This search targets a mean nearest-neighbour distance of 1.70 Å (within 0.02 Å) among 11 crystals that contain indium. I calculate candidates one by one with r2SCAN in VASP. The mean atomic mass is already known for every candidate and is listed below.

| candidate | structure | mean atomic mass (u) |
|---|---|---|
| In4CdP4S | R3m | 72.76 |
| ScInN2 | Pmmn | 46.95 |
| Ga3InAs4 | I-42m | 77.96 |
| ZrAlInC | P-6m2 | 61.26 |
| In2O3 | Fdd2 | 55.53 |
| In4AsP3 | I-42m | 78.39 |
| ScInP2 | P4/mmm | 55.43 |
| MgInAg2 | Heusler | 88.72 |
| LaInAg2Se2O2 | P4mm | 82.43 |
| InBN2 | R3m | 38.41 |
| YSc4InN6 | P2/m | 38.97 |

I guide the selection by a trend seen in earlier results for crystals that contain indium: a higher mean atomic mass mostly comes with a larger mean nearest-neighbour distance. ScInP2 is calculated first and gives 2.69 Å. The value lies above the target, so I select InBN2, with a lower mean atomic mass of 38.41 u. I find 1.70 Å. The value agrees with 1.70 Å within the tolerance, so this crystal is the answer to the search.